Which of 11 films with (010) faces has an ionisation energy of 6.034 eV, within 0.100 eV? The ionisation energy is calculated with PBEsol in GPAW 26.7.0, one candidate at a time.

The band gap of every candidate is known from previous calculations and is tabulated as follows.

```
candidate        crystal structure                    film  band gap (eV)
SiGeO4(010)                     Pc                  10.2 Å          3.581
Zn2CdHgS4(010)                  Cm                   5.9 Å          2.010
AlGa4As5(010)                   Cm                   6.0 Å          0.180
NaLiAl2Se4(010)             C222_1                   9.6 Å          1.124
ZrTiO4(010)                 P2_1/m                   5.8 Å          4.051
AlGaIn2As4(010)                 Cm                   8.3 Å          1.037
Al3InBi3As(010)                 Cm                   4.4 Å          1.236
ZnSiN2(010)                 Pna2_1                   9.4 Å          2.529
Y3AlO6(010)                     Cm                   3.5 Å          2.996
Pb2TeSe(010)                     –  8 Å, Se at the surface          0.445
Ge7C(010)                       Cm                   3.8 Å          0.643
```

Among films with (010) faces, a larger band gap has in earlier results mostly gone with a higher ionisation energy. The search makes use of this.

Starting with ZrTiO4(010), the result is 7.525 eV. Since the result is too high, ZnSiN2(010) is chosen next for its smaller band gap of 2.529 eV. The result is 6.121 eV. This lies within the tolerance of the target, and the crystal is the one looked for. The search ends after two runs.